Using PBEsol in Quantum ESPRESSO 7.5, we look for the biaxial strain in the (001) plane that brings the strain normal to the plane of Al2Ru (I4/mmm) to -0.77 %, with a tolerance of 0.08 %. The available settings are limited to -1, -0.5, +0.5 and +1 %.

We start at -1 % and get 0.84 %. Our current value is too high, and a crystal that is stretched in a plane usually gets thinner across it. The search therefore moves to -0.5 %, which gives 0.41 %.

A straight line through the last two runs reaches the target at about +0.87 %. The nearest setting available is +1 %, which gives -0.77 %. That is within the tolerance, so the search ends here.